Step by step: choosing the biaxial strain in the (10-10) plane for a wanted band gap in BaTiSi3O9 (P-6c2)

The task: find the biaxial strain in the (10-10) plane at which BaTiSi3O9 (P-6c2) has a band gap of 3.735 eV, give or take 0.005 eV. Calculations with r2SCAN, run in GPAW 26.7.0, will answer it. For this question, the allowed settings are -1, -0.5, 0, +0.5 and +1 %. A run at any other setting is not possible.

Our first try is at 0 %, and it gives 3.701 eV. This value is below the target, and one point alone does not show the direction to move. A second run at -1 % gives 3.734 eV. This result is close enough to the target of 3.735 eV, and the search stops here after two runs.